At which pressure does Si3GeSnC3 (P3m1) have a density of 4.545 g/cm³, within 0.010 g/cm³? This is determined with rev-vdW-DF2 calculations in Quantum ESPRESSO. Permitted settings for the runs are 0, 1.5, 3, 4.5 and 6 GPa. Intermediate values are not available.

A first calculation at 4.5 GPa yields 4.767 g/cm³. Pressure raises the density. As the value is too high, 1.5 GPa is the next setting to try. It gives 4.625 g/cm³.

A straight-line estimate gives about -0.2 GPa. The nearest setting, 0 GPa, yields 4.540 g/cm³. The result lies within the tolerance, and no further runs are needed.